Finding the strain along [010] under uniaxial stress at which MgCu2SiSe2S2 (Fmm2) attains a chosen volume per atom

This section concerns the strain along [010] under uniaxial stress needed for the volume per atom of MgCu2SiSe2S2 (Fmm2) to reach 19.910 Å³, within a tolerance of 0.007 Å³. I ran PBEsol calculations in the unnamed code at successive settings. Calculations can be carried out only at the following settings: 0, +1, +2 and +3 %.

My first run used +3 % and gave a value of 19.950 Å³.

The value obtained so far was too high. Since stretching a crystal usually gives it more volume, I chose +1 % as the next setting, which gave 19.857 Å³.

A straight line through the last two runs reaches the target at about +2.1 %. The nearest available setting is +2 %, which gave 19.905 Å³.

The result agrees with the target within the tolerance, and the search was complete after three runs.

The complete sequence of runs described above is listed in the following table.

```
strain (%)  volume per atom (Å³)
3                         19.950
1                         19.857
2                         19.905
```